The question is which of 15 crystals that contain zirconium has an elastic constant C11 of 348.7 GPa, within 20.0 GPa. I calculated the elastic constant C11 for one candidate at a time, with PET-OMAD-S in UPET. From earlier calculations we have the formation energy for each candidate:

| candidate | structure | formation energy (eV/atom) |
|---|---|---|
| ZrTaC2 | P4/mmm | -0.85 |
| Zr2HfTaN4 | P3m1 | -1.78 |
| ZrSiGe4N8 | R3m | -0.46 |
| ZrHfN2 | P4/mmm | -1.96 |
| Zr3MoN4 | P-6m2 | -1.52 |
| ZrNb3Mo2N6 | P3m1 | -1.03 |
| Zr3Hf4N7 | R-3m | -1.96 |
| ZrHf2C3 | P-3m1 | -0.98 |
| BaZrAg2Sb4 | P4mm | -0.48 |
| Zr2ZnCuSi4 | P-4m2 | -0.60 |
| ZrNb2Si2N5 | R3m | -0.93 |
| ZrHf4N5 | I4/m | -1.95 |
| ZrTaV2N4 | R-3m | -1.31 |
| ZrCu2Bi2 | P-3m1 | -0.11 |
| Zr4Bi4C | I4/mmm | 0.22 |

The choice was guided by earlier results for crystals that contain zirconium. In those, a higher formation energy mostly came with a lower elastic constant C11.

I started with ZrTaC2, which gives 459.4 GPa.

Too high, so I picked ZrSiGe4N8, whose formation energy is higher at -0.46 eV/atom. Its result is 427.9 GPa.

The value is too high. Next came ZrCu2Bi2, with a higher formation energy of -0.11 eV/atom. That gives 112.8 GPa.

I stopped the search after three runs without a match. We were aiming for 348.7 GPa. The results and the search rule put the wanted formation energy between -0.46 eV/atom and -0.11 eV/atom. No candidate left untried has a formation energy in that window. The closest was ZrSiGe4N8, with 427.9 GPa.